## Which of the crystals of two elements has the wanted c-axis product of resistivity and mean free path?

Among 11 crystals of two elements, we look for one with a c-axis product of resistivity and mean free path of 5.92 ×10⁻¹⁶ Ω m², within 0.40 ×10⁻¹⁶ Ω m². We calculate candidates one by one with r2SCAN in the unnamed code. Earlier calculations give the volume per atom of each candidate:

| candidate | structure | volume per atom (Å³) |
|---|---|---|
| AlCu3 | I4/mmm | 12.05 |
| Ru5Mo | P-6m2 | 13.84 |
| Pd5Mo | P-62m | 14.84 |
| ScTa5 | P-62m | 19.16 |
| PdPt | P4/mmm | 15.05 |
| TaAu2 | I4/mmm | 17.29 |
| TaPt2 | I4/mmm | 16.15 |
| Au5Pd | R32 | 17.09 |
| NiRu | P4/mmm | 12.05 |
| ZrAg | P4/nmm | 20.01 |
| TaW2 | CdI2 type | 16.45 |

Earlier results for crystals of two elements show that those with a larger volume per atom mostly have a larger c-axis product of resistivity and mean free path. We use this to guide the choice.

For NiRu, our first candidate, the c-axis product of resistivity and mean free path is 4.54 ×10⁻¹⁶ Ω m².

Too low. A larger volume per atom should help, so we try Pd5Mo (14.84 Å³) and get 13.03 ×10⁻¹⁶ Ω m².

We need a lower value, so we choose Ru5Mo, with a smaller volume per atom of 13.84 Å³. Its result is 5.81 ×10⁻¹⁶ Ω m².

That value matches the target, 5.92 ×10⁻¹⁶ Ω m², and the search ends after three runs.